# Picking a crystal from crystals that contain fluorine by its maximum zone-centre phonon frequency without LO shift

Among 10 crystals that contain fluorine, I wanted one with a maximum zone-centre phonon frequency without LO shift of 268.3 cm⁻¹, to within 50.0 cm⁻¹. The maximum zone-centre phonon frequency without LO shift was calculated with PBEsol in VASP for one candidate at a time. Earlier calculations already give the mean nearest-neighbour distance for all candidates. Here they are:

<table>
<tr><th>candidate</th><th>mean nearest-neighbour distance (Å)</th></tr>
<tr><td>Rb2MnF6 (Fm-3m)</td><td>2.08</td></tr>
<tr><td>BaPbF6 (R-3m)</td><td>2.17</td></tr>
<tr><td>MgHgNF (P3m1)</td><td>2.01</td></tr>
<tr><td>CsHClF (Ima2)</td><td>1.75</td></tr>
<tr><td>MgZnNF (P-6m2)</td><td>2.03</td></tr>
<tr><td>ZnF2 (P4_2/mnm)</td><td>2.03</td></tr>
<tr><td>SrBrF (P6_3/mmc)</td><td>2.69</td></tr>
<tr><td>Au4AsF (P-43m)</td><td>2.22</td></tr>
<tr><td>CdCoF4 (Cmmm)</td><td>2.05</td></tr>
<tr><td>InH2F (P4/mmm)</td><td>1.95</td></tr>
</table>

Among crystals that contain fluorine, a larger mean nearest-neighbour distance has mostly gone with a lower maximum zone-centre phonon frequency without LO shift in earlier results, so I let that guide which candidate to try.

For Au4AsF, the first one I calculated, the maximum zone-centre phonon frequency without LO shift is 351.6 cm⁻¹. Above the target, so I went to a larger mean nearest-neighbour distance. SrBrF (2.69 Å) gives 295.9 cm⁻¹. This crystal fits the target within the tolerance, and I stopped the search after two runs.